**The mean nearest-neighbour distance of crystals that contain silicon: finding a suitable crystal**

Among 12 crystals that contain silicon, we seek one whose mean nearest-neighbour distance is 2.461 Å, to within 0.030 Å. Each candidate is calculated in turn with PBEsol, using the unnamed plane-wave code. For all candidates, the mean atomic mass is known in advance. The values are as follows.

| candidate | mean atomic mass (u) |
|---|---|
| Nb6Si2CO3 (C2) | 56 |
| Si2GeC (Cm) | 35 |
| Ca2SiGeN4 (I-4) | 30 |
| Si4Ge6SnPb (Cm) | 73 |
| Ti6AlSiC4 (P-6m2) | 33 |
| Si5Sn7 (C2) | 81 |
| LaFeSi (P4/nmm) | 74 |
| TiSi4C5 (R3m) | 22 |
| Cd2Si2Sb3P (C2) | 85 |
| Mg2Si (antifluorite) | 26 |
| Rh3Si2 (P-3m1) | 73 |
| TiSiO4 (P-3m1) | 23 |

Among crystals that contain silicon, a higher mean atomic mass has mostly gone together with a larger mean nearest-neighbour distance in earlier results. We use this tendency to choose among the candidates.

1. Starting with TiSi4C5, we obtain 1.901 Å.
2. The result falls short of the target. We therefore turn to Si4Ge6SnPb, whose mean atomic mass is higher at 73 u, and obtain 2.436 Å.

The result matches the target of 2.461 Å within the tolerance, so this is the crystal we were looking for.